This part of the data set records a search for the thickness of a film with (010) faces that brings the ionisation energy of Ga3InAs2P2 (Cm) to 5.78 eV, to within 0.01 eV, using calculations with HSE06@PBE in GPAW 26.7.0. The geometries come from an earlier relaxation with r2SCAN and were kept as they were for the present calculations. Because runs are possible only at 4, 6, 8 and 10 Å, any setting outside this list lies beyond what the data set can address.

The search begins at 10 Å, where the result is 5.48 eV. The search began at one end of the settings, where the result turned out too low. Only one direction was left open after that, and the following run, at 6 Å, gave 5.57 eV.

The last step went in the right direction but not far enough, so the next run is made further on, at 4 Å, and gives 5.78 eV. That result lies close enough to the target of 5.78 eV, and no further runs were needed.